**Pressure needed for a given volume per atom of AlCuTe2 (P3m1)**

For AlCuTe2 (P3m1), the pressure is adjusted until the volume per atom comes to 25.57 Å³, within 0.10 Å³. The volume per atom is calculated with MACE-MPA-0 in MACE. Runs are available only at 0, 2, 4 and 6 GPa.

The first setting is 0 GPa. It gives 28.16 Å³. So far the result is too high. Because pressure lowers the volume per atom, the search moved to 4 GPa. That run gave 26.25 Å³.

A straight line through the last two results meets the target near 5.4 GPa. The run at 6 GPa gives 25.54 Å³. This is within the tolerance of the target, so the search stops.